The question is at which share of Sn replaced by Si the lattice parameter a of SnO2 (Pbcn) reaches 4.39 Å, within 0.04 Å. We answer it with r2SCAN calculations in VASP 6.6.1. Each run must use one of the settings 0, 25, 50, 75 and 100 %. Other settings are not available.

The first run, at 50 %, gives 4.48 Å. The value is above the target. A single run does not show the direction, so we try 25 % next and obtain 4.58 Å. From a linear estimate through the two most recent runs, the target should lie at about 73 %. The next run is at 75 %, the nearest available setting, and gives 4.26 Å. The search ends without a match. The settings 50 % and 75 % are neighbours, and the target of 4.39 Å lies between their results, but neither result is within the tolerance. The closer of the two is 50 %, with 4.48 Å. A straight line between the two results reaches the target at about 60 %.